Matching a required maximum atomic spin moment within a set of films with (100) faces that contain silicon

Using PBEsol in VASP, the maximum atomic spin moment is calculated for one candidate after another, in order to find which of 9 films with (100) faces that contain silicon reaches 1.34 μB within 0.06 μB.

The density of states near the Fermi level of each candidate is known from earlier calculations and is listed below.

| candidate | crystal structure | film | DOS within 0.2 eV of the Fermi level (states/eV per atom) |
|---|---|---|---|
| Co3Ru3Si3Ge2Pb(100) | – | 14 Å, Pb at the surface | 0.60 |
| Hf3TiTa2Si4(100) | – | 14 Å, Ti at the surface | 0.74 |
| Co2Si(100) | Pnma | 9.6 Å | 1.07 |
| CoRuSiGe(100) | – | 14 Å, Ge at the surface | 0.56 |
| VNi4Si2Ge(100) | – | 9 Å, V at the surface | 0.71 |
| NdMn2Si2(100) | I4/mmm | 3.9 Å | 1.52 |
| Co3PdRu3Si3Ge2(100) | – | 14 Å, Pd at the surface | 0.79 |
| Nb2Mo3Si10(100) | – | 8 Å, Nb at the surface | 0.57 |
| CoRuSi2(100) | P2_1 | 9.1 Å | 0.48 |

Earlier results for films with (100) faces that contain silicon show that those with a higher density of states near the Fermi level mostly have a larger maximum atomic spin moment. This guides the choice of candidates. The search begins with Co3Ru3Si3Ge2Pb(100). Its maximum atomic spin moment is calculated to be 0.58 μB. To raise the result, the search moves to a higher density of states near the Fermi level: Co3PdRu3Si3Ge2(100), with 0.79 states/eV per atom, gives 1.14 μB. The value is too low. Taking Co2Si(100) next, whose density of states near the Fermi level is 1.07 states/eV per atom and thus higher, gives 1.38 μB. As this agrees with the target value of 1.34 μB within the tolerance, this crystal is the one sought.